# Matching a wanted band gap within crystals that contain rhodium

The task is to find, among 16 crystals that contain rhodium, a crystal whose band gap is 2.78 eV within 0.10 eV. Calculations with HSE06 in VASP treat one candidate after another. The geometries come from an earlier relaxation with PBEsol.

Below, the mean atomic mass is listed for each candidate. These values are already known.

| candidate | structure | mean atomic mass (u) |
|---|---|---|
| NaRhO2 | R-3m | 39.47 |
| ScRh | CsCl type | 73.93 |
| RhAs2 | P2_1/c | 84.25 |
| Li2InRhO4 | P-3m1 | 36.95 |
| Li2GaRhO4 | P-3m1 | 31.31 |
| RhTe2 | Pa-3 | 119.37 |
| ZnRh2O4 | spinel | 47.89 |
| BaSrRh2O6 | P4/mmm | 52.68 |
| RhBi2 | P2_1/c | 173.62 |
| Li2ScRhO4 | P-3m1 | 28.22 |
| ZnCdRh4O8 | F-43m | 51.24 |
| RhS2 | Pa-3 | 55.68 |
| CdRh2O4 | spinel | 54.60 |
| TiRhSb | half-Heusler | 90.85 |
| RhTe | NiAs type | 115.25 |
| Li2AlRhO4 | P-3m1 | 25.97 |

The choice of candidate follows a pattern seen earlier for crystals that contain rhodium. Where the mean atomic mass is higher, the band gap is mostly smaller.

Starting with RhTe2, we obtain a band gap of 0.00 eV.

To raise the result, we choose NaRhO2, whose mean atomic mass of 39.47 u is lower. The calculation gives 3.24 eV.

A straight line through the last two results puts the target at a mean atomic mass of about 50.81 u. Of the remaining candidates, ZnCdRh4O8 comes nearest, with 51.24 u, and it gives 2.80 eV.

This result lies within the tolerance, which identifies the crystal being searched for.